### Searching films that contain lithium for a chosen ionisation energy

The task: find, among 9 films that contain lithium, a crystal whose ionisation energy is 6.6 eV, within 0.1 eV. Each candidate gets its own LDA calculation in GPAW. Before these calculations, we relax the crystal structures with PBEsol.

The next table collects the band gap for each candidate, as found in earlier calculations.

| candidate | crystal structure | film | band gap (eV) |
|---|---|---|---|
| LiBiTeSe(100) | Pmn2_1 | 4.5 Å | 1.169 |
| LiI(110) | – | 10 Å, Li at the surface | 3.442 |
| LiInO2(11-20) | R-3m | 7.9 Å | 1.401 |
| LiCuBr2(100) | Pmn2_1 | 8.0 Å | 1.727 |
| Li4BrCl3(010) | C2/m | 9.1 Å | 4.582 |
| LiAlO2(001) | P4_12_12 | 6.3 Å | 3.823 |
| Li4TaAlO6(010) | Amm2 | 15.5 Å | 3.086 |
| LiInSe2(110) | I-42d | 8.4 Å | 1.740 |
| CaLiGaAs2(11-20) | P3m1 | 8.3 Å | 0.547 |

Earlier results on films that contain lithium point to a trend: where the band gap is larger, the ionisation energy is mostly higher. This trend guides the choice. The first candidate is CaLiGaAs2(11-20). It gives 4.3 eV. The result falls short, so we pick Li4BrCl3(010), whose band gap is larger at 4.582 eV. We obtain 6.6 eV. That value matches the target, 6.6 eV, and the search ends after two runs.